Calculations with LDA in GPAW 26.7.0 are used to identify, among 10 crystals that contain bismuth, a crystal with a minimum direct gap of 1.057 eV, within 0.090 eV. Candidates are taken one at a time.

The candidates and their mean nearest-neighbour distances, taken from earlier calculations, are as follows.

```
candidate,structure,mean nearest-neighbour distance (Å)
NaBiTe2,R-3m,3.1164
Li3Bi,P6_3/mmc,2.6969
LaScAlBiO6,R3,2.0095
BaCa2Bi2,P-3m1,3.2256
BiClO,P4/nmm,2.5328
Na2Bi2Se3S,Imm2,2.8359
BiAsTeSe2,R3m,2.7823
BiIO,P4/nmm,2.6497
BiSeI,Pnma,2.8866
BiBrO,P4/nmm,2.5772
```

For crystals that contain bismuth, a larger mean nearest-neighbour distance has in earlier results usually been accompanied by a smaller minimum direct gap. The next candidate was selected accordingly.

Na2Bi2Se3S is calculated first and gives 0.650 eV.

To raise the result, a candidate with a smaller mean nearest-neighbour distance is selected: Li3Bi (2.6969 Å), giving 1.108 eV.

As the result lies within the tolerance, the search ended with this crystal.